The biaxial strain in the (001) plane is sought at which KCl (rock salt) has a minimum direct gap of 5.74 eV (tolerance 0.01 eV). Runs are done with MS2 in GPAW. All structures were first relaxed with PBE and then used as input. The available settings are limited to -3.6, -2.4, -1.2 and 0 %, and no runs are possible in between.

A first run at 0 % gives a value of 5.67 eV. Setting -2.4 % was chosen next. The first run, at the end of the available range, had given a value below the target, which leaves only settings on one side. The run with -2.4 % gives 5.80 eV. Fitting a straight line to the last two results puts the target near -1.3 %. A run at -1.2 %, the nearest available setting, yields 5.74 eV. The search ends here, since the result is close enough to the target. Total: three runs.